The biaxial strain in the (0001) plane is sought at which MgZnO2 (R3m) has an elastic constant C13 of 80 GPa within 1 GPa. Each run is a PBEsol calculation in Quantum ESPRESSO 7.5. Runs can be performed at -0.75, 0, +0.75 and +1.5 % and at no other setting.

The first run, at 0 %, gives 85 GPa.
Since the result is too high and the direction is not yet known, a second run at -0.75 % follows, giving 89 GPa.
A linear estimate from the last two runs puts the target near +0.94 %. The closest setting available is +0.75 %, which gives 80 GPa.
This meets the target within the tolerance, and no further runs are needed.